At which strain along [001] under uniaxial stress does the volume per atom of TaAgW3 (Cm) reach 16.883 Å³, within 0.020 Å³? We answer this with EAM calculations in LAMMPS. The search is limited to -2, -1, 0, +1 and +2 %. Runs at other settings are not possible.

Starting at 0 % yields 16.949 Å³. The current value is too high, and stretching a crystal usually gives it more volume. We therefore try -2 % and get 16.791 Å³. A straight line through the last two runs reaches the target near -0.8 %. The closest available setting is -1 %, which gives 16.872 Å³. The value is close enough. The search ends after three runs.

Below is the full list of runs, in the order they were made.

| strain (%) | volume per atom (Å³) |
|---|---|
| 0 | 16.949 |
| -2 | 16.791 |
| -1 | 16.872 |